Using PBEsol in VASP 6.6.1, we look for the pressure that brings the density of TiGe2O6 (C222) to 3.29 g/cm³, with a tolerance of 0.01 g/cm³. The available settings are limited to 0, 2.5, 5 and 7.5 GPa.

At 5 GPa, the first calculation yields 3.19 g/cm³.

Our current value is too low, and pressure raises the density. The search therefore moves to 7.5 GPa, which gives 3.29 g/cm³.

That is within the tolerance, so the search ends here.